Calculations with PBEsol in VASP locate the thickness of a film with (001) faces that brings the surface energy of RhRu2 (Cmcm) to 2.781 J/m², within 0.007 J/m². The runs are restricted to 4.3, 6.4, 8.5 and 10.7 Å.

Run one, at 8.5 Å, gives 2.876 J/m². The value is too high, and one run does not show which way to go, so 10.7 Å is tried next: 2.921 J/m².

That step moved away from the target, so the search turns to 6.4 Å, with 2.875 J/m². The last step went the right way but not far enough, so 4.3 Å is next, giving 2.786 J/m². As this lies within the tolerance, no further runs are needed. The search took four runs.